This search goes through 11 cobalt-doped crystals that contain platinum to find a change in volume per atom of -0.95 % within 0.07 %. The calculations use PET-OMat-S in UPET 0.3.1, one candidate at a time.

Previous calculations give the distance to the site's neighbours of all candidates. They are shown in the following table.

| candidate | crystal structure | defect | mean distance to neighbours (Å) |
|---|---|---|---|
| Ni2Pt2Si3Ge | P4mm | Co-doped, −2% biaxial strain in the (001) plane, cell of 32 atoms | 2.6245 |
| Ti2AlPt2P | R3m | Co-doped, cell of 24 atoms | 2.4461 |
| Pd2Pt | P-3m1 | Co-doped, cell of 24 atoms | 2.7501 |
| FeNi6Pt | Fm-3m | Co-doped, cell of 32 atoms | 2.5348 |
| Al3NiPt | P3m1 | Co-doped, cell of 30 atoms | 2.5681 |
| MnPt7 | Fm-3m | Co-doped, cell of 32 atoms | 2.7779 |
| Ag3Pt | Cu3Au type | Co-doped, cell of 32 atoms | 2.8620 |
| Pt3IrSi4 | Pm | Co-doped, cell of 32 atoms | 2.5910 |
| PtAs2 | Pa-3 | Co-doped, cell of 24 atoms | 2.4082 |
| TiPt3 | Cu3Au type | Co-doped, cell of 32 atoms | 2.7341 |
| LaGa2PtIr | Cmme | Co-doped, cell of 30 atoms | 2.4133 |

Earlier results are available for cobalt-doped crystals that contain platinum. They show that the change in volume per atom mostly rises with the distance to the site's neighbours, so a larger distance to the site's neighbours points to a larger change in volume per atom. This guides the selection.

The search starts with Co-doped Ti2AlPt2P, which gives -2.29 %. The result is below the target. A larger distance to the site's neighbours is chosen next: Co-doped TiPt3, with 2.7341 Å, which gives -0.98 %. This value is within the tolerance. The search ends with this crystal, after two runs.